Calculations with PBE+D3 in CP2K are performed on one candidate at a time to find which of 11 films that contain germanium has an ionisation energy of 9.1 eV, within 0.2 eV.

The following table lists the candidates together with their band gap, taken from earlier calculations.

```
candidate         crystal structure             film  band gap (eV)
GeSn(10-10)                wurtzite  3.7 Å, H-capped          1.307
GeSnO4(010)                    Cmmm           10.0 Å          0.654
GeO2(001)                  P4_12_12            9.0 Å          2.027
BaGeF6(11-20)                  R-3m            7.5 Å          5.582
Si2Ge3C(100)                   Imm2            3.6 Å          0.238
Si2GeSnC2(11-20)               P3m1            3.5 Å          0.532
SiGeO4(010)                      Pc            5.1 Å          4.076
Ge2SnPb(11-20)                 P3m1            8.9 Å          0.204
Ge2Sn(010)                     Imm2  6.4 Å, H-capped          0.750
Ge3N4(0001)                  P6_3/m            6.2 Å          1.002
SiGeSn2(11-20)                  R3m  8.6 Å, H-capped          0.884
```

Earlier results indicate that, within films that contain germanium, the ionisation energy mostly rises with the band gap: those with a larger band gap have a higher ionisation energy. The search was directed on this basis.

The first candidate is SiGeSn2(11-20), for which an ionisation energy of 4.3 eV is obtained.

To raise the result, a crystal with a larger band gap is selected: BaGeF6(11-20) (5.582 eV). Its calculation yields 9.1 eV.

This crystal meets the target within the tolerance and is thus the one being looked for.